The question is which of 10 crystals of space group P6/mmm that contain cobalt has a formation energy of −0.29 eV/atom, to within 0.03 eV/atom. We answer it with PBEsol calculations in GPAW 26.7.0, one candidate at a time.

We collect the mean nearest-neighbour distance of the candidates, taken from earlier calculations, in the following table.

```
candidate  mean nearest-neighbour distance (Å)
KMg9Co2                                   2.75
MgCo6Ge6                                  2.42
CoSi                                      2.33
ZrCo6Si6                                  2.36
NbCo6Si6                                  2.35
KAl9Co2                                   2.51
CoSi2                                     2.42
CoSn                                      2.58
LuYCo6B4                                  2.19
ZrCo6Ge6                                  2.43
```

For crystals of space group P6/mmm that contain cobalt, earlier results link a larger mean nearest-neighbour distance to a higher formation energy in most cases, which directs the search. We start with ZrCo6Si6, whose formation energy comes out at −0.68 eV/atom. This is too low, so we turn to a crystal with a larger mean nearest-neighbour distance: CoSn, with 2.58 Å, gives −0.17 eV/atom. The last two results place the target at a mean nearest-neighbour distance of about 2.53 Å on a straight line. Nearest among the remaining crystals is KAl9Co2 (2.51 Å), which gave −0.30 eV/atom. The result identifies this crystal as the one sought.